We determine, with rigid-ion Morse calculations in LAMMPS 22 Jul 2025, the biaxial strain in the (001) plane that brings the strain normal to the plane of Li2O (antifluorite) to 2.148 % within 0.200 %. The available settings are limited to -2, -1, +1 and +2 %.

The first run, at +1 %, gives -1.096 %. The value so far is too low. Since a crystal that is stretched in a plane usually gets thinner across it, the next setting is -2 %, which gives 2.209 %. This meets the target of 2.148 % within the tolerance, and no further runs are needed.